### Tuning the density of Ge5SnN8 (Pm) through the share of Ge replaced by Si

This section asks which share of Ge replaced by Si gives Ge5SnN8 (Pm) a density of 4.77 g/cm³, within 0.07 g/cm³. Each run is a PET-OMat-S+D3(BJ) calculation in UPET 0.3.1. Runs are only possible at the following settings: 0, 40, 60, 80 and 100 %.

At 80 %, the starting point, the result is 4.21 g/cm³. That falls short of the target, but with one point we cannot say which way to move. A run at 100 % gives 3.90 g/cm³. A linear estimate through the two most recent results points to about 44 %. At 40 %, the nearest setting available, we get 4.82 g/cm³. The result falls within the tolerance, which completes the search in three runs.